**Searching among crystals of space group P-3m1 for a target Debye temperature**

We search among 12 crystals of space group P-3m1 for a crystal with a Debye temperature of 357.8 K, within 20.0 K. We calculate the Debye temperature for one candidate at a time with MACE-MPA-0 in MACE 0.3.16. For each candidate, the volume per atom is known from earlier calculations, as the following table shows.

```
candidate,volume per atom (Å³)
AlIr2Si2,15.1
YScAl2O6,11.3
LuScGa2O6,11.7
BaMg2P2,25.0
TiMo3N4,9.9
LaCd2Ge2,25.6
Ti3Al2Mo,15.8
Fe3Co2Pd,12.5
ScAu2BiO4,16.2
AlGa2N3,9.3
LuScAl2O6,11.0
ZrHf2C2N,12.5
```

The choice of candidates follows a trend seen in earlier results for crystals of space group P-3m1. In these, a larger volume per atom usually comes with a lower Debye temperature.

1. For ScAu2BiO4, the first candidate, the calculation gives 228.0 K.
2. Since the result is too low, the next candidate has a smaller volume per atom. Fe3Co2Pd (12.5 Å³) gives 401.8 K.
3. A larger volume per atom should lower the result, so we calculate AlIr2Si2, with 15.1 Å³, and find 359.5 K.

This crystal is therefore the one we look for, and the search ends.